## Point defects in crystals that contain tungsten: a search by change in volume per atom

We look for a crystal with a change in volume per atom of 1.44 %, allowing 0.09 %. There are 11 candidates, all point defects in crystals that contain tungsten. The calculations use PBE+D3(BJ) in VASP 6.6.1, one candidate at a time.

We already have the distance to the site's neighbours of each candidate from earlier calculations. They are listed below.

```
candidate   crystal structure                      defect  mean distance to neighbours (Å)
Nb2WMoS8                 P3m1                      25% Ta                            2.450
WMo3S8                  P-6m2  Ga-doped, cell of 48 atoms                            2.429
W3MoSe3S5                  Cm                       10% P                            2.421
W3MoTe2Se6               P3m1  Cl-doped, cell of 48 atoms                            2.501
W4Se3S5                  P3m1  Cl-doped, cell of 36 atoms                            2.539
NbW3S8                   Pmm2  Br-doped, cell of 24 atoms                            2.603
NbW2MoSe8                Pmm2  Te-doped, cell of 24 atoms                            2.706
WS2                  P6_3/mmc  Fe-doped, cell of 24 atoms                            2.332
WMo3Se7S                 P3m1  Bi-doped, cell of 36 atoms                            2.882
W2SeS3                   Pmm2  Bi-doped, cell of 24 atoms                            2.874
TaWSe2S2                P-6m2  Sc-doped, cell of 24 atoms                            2.614
```

Earlier results for point defects in crystals that contain tungsten help here. In these, the change in volume per atom is mostly larger when the distance to the site's neighbours is larger.

1. Bi-doped W2SeS3 is calculated first. Its change in volume per atom is 2.73 %.
2. This is too high, so we need a smaller distance to the site's neighbours. Te-doped NbW2MoSe8 has 2.706 Å. Its result is 1.45 %.

This is the crystal we were looking for.